Objective: a c-axis lattice thermal conductivity at 300 K of 304 W/(m K) ± 10 W/(m K) among 9 crystals of two elements. Method: PET-OMAD-S+D3(BJ) in UPET 0.3.1, one candidate per run. The table below gives the mean atomic mass of every candidate, known in advance.

| candidate | structure | mean atomic mass (u) |
|---|---|---|
| BeO | wurtzite | 12.51 |
| GeO2 | rutile | 34.88 |
| ZnO | wurtzite | 40.69 |
| ZnTe | wurtzite | 96.49 |
| SiO2 | rutile | 20.03 |
| BaO | P6_3/mmc | 76.66 |
| ZrO2 | P4_2/nmc | 41.07 |
| GeC | wurtzite | 42.32 |
| Al2O3 | R-3c | 20.39 |

In earlier results for crystals of two elements, mean atomic masses and c-axis lattice thermal conductivities at 300 K mostly moved in opposite directions: a higher mean atomic mass, a lower c-axis lattice thermal conductivity at 300 K. This trend guides the selection here.

The search begins with ZrO2, for which the result is 6 W/(m K).

Since the result is below target, BeO is chosen for its lower mean atomic mass of 12.51 u. It gives 388 W/(m K).

A straight line through the two latest points meets the target near a mean atomic mass of 18.79 u, so SiO2 (20.03 u) is chosen. Result: 130 W/(m K).

Search stopped. Judging by the results and the rule that guided the search, the mean atomic mass of the wanted crystal should lie between 12.51 u and 20.03 u. None of the candidates left untried has a mean atomic mass in that range. The closest result came from BeO, at 388 W/(m K). In total, three runs were made.